Adjustment of the density of InGeSbTe4 (I-4m2) by pressure

At which pressure does the density of InGeSbTe4 (I-4m2) come to 7.14 g/cm³, to within 0.04 g/cm³? Calculations with PBEsol in CP2K 2026.2 are used to answer this. Calculations are available only at the following settings: 0, 2, 4, 6 and 8 GPa.

At 0 GPa, the initial calculation yields 6.25 g/cm³. So far the result is too low. It is known that pressure raises the density. The search therefore moves to 4 GPa, which yields 6.74 g/cm³.

A linear estimate based on the last two results places the target near 7.3 GPa. The closest setting that can be used is 8 GPa, and it yields 7.13 g/cm³. This lies within the tolerance around the target of 7.14 g/cm³, and the search ends after three runs.